Problem: which of the 9 crystals that contain cadmium has a band gap of 2.2 eV, to within 0.1 eV? The band gap is calculated with LAK in VASP, one candidate at a time. Structural relaxation had been carried out beforehand with r2SCAN. The table gives the known mean atomic mass of each candidate.

```
candidate                 mean atomic mass (u)
MgCd2Te2S (Imm2)                            89
Mg2Cd2Te3Se (Cm)                            92
Zn2CdTe3 (Cmc2_1)                          104
Cs2CdSeSO6 (R-3m)                           53
KCdI3 (cubic perovskite)                   106
MgAlIn3CdS8 (R3m)                           55
Cs2CdSnBr2Cl4 (I4/mmm)                      80
CdPbAs2 (I-42d)                            117
Mg2Cd3Te5 (R3m)                            102
```

Among crystals that contain cadmium, a higher mean atomic mass has mostly gone with a smaller band gap in earlier results, and we use this to choose. The first candidate is KCdI3. Its band gap comes out at 0.4 eV. The result is too low, so a crystal with a lower mean atomic mass comes next: Cs2CdSnBr2Cl4, with a mean atomic mass of 80 u. It gives 2.2 eV. The result agrees with the target of 2.2 eV within the tolerance, so this is the crystal sought.